The density of Zr (hcp) depends on the biaxial strain in the (10-10) plane. We look for the setting that gives 6.47 g/cm³, within 0.02 g/cm³. Each run uses EAM in LAMMPS. Our data set gives results at -3, -1.5, 0, +1.5 and +3 % only.

Run one uses +1.5 % and yields 6.39 g/cm³. Our current result is too low. Because stretching a crystal usually lowers its density, we choose -1.5 % next. That run gives 6.57 g/cm³. Fit a straight line to the last two points. It predicts the target at about +0.2 %. At 0 %, the nearest setting, we obtain 6.47 g/cm³. This lies within the tolerance of the target, so the search ends.